# Picking one of the crystals that contain oxygen by its band gap

The goal is a band gap of 3.927 eV, within 0.200 eV, among 10 crystals that contain oxygen. The candidates are calculated one by one with r2SCAN+rVV10 in VASP. The geometries were taken from an earlier relaxation with r2SCAN. For guidance, the table below gives the known mean atomic mass of each candidate.

| candidate | mean atomic mass (u) |
|---|---|
| GaHO2 (Pmn2_1) | 25.68 |
| ZrHf2SiO8 (Cmmm) | 50.36 |
| TaAl2PO8 (P2) | 32.82 |
| NbWO4 (Pmn2_1) | 56.79 |
| Ba2TiNbO6 (P4/mmm) | 51.14 |
| NbBiO4 (Cmmm) | 60.98 |
| MgZnO2 (P3m1) | 30.42 |
| Sr2ZrTiO6 (P4/mmm) | 41.03 |
| WSi2GeO8 (P3) | 36.72 |
| Mg2Cd3O5 (Imm2) | 46.58 |

Since earlier results for crystals that contain oxygen show that those with a higher mean atomic mass mostly have a smaller band gap, we let the mean atomic mass guide which candidate comes next.

The search begins with Ba2TiNbO6, at 0.000 eV.

Below target. A candidate with a lower mean atomic mass is taken: GaHO2, mean atomic mass = 25.68 u, giving 4.027 eV.

That does it: GaHO2 comes out at 4.027 eV, within the tolerance of the target, after two runs altogether.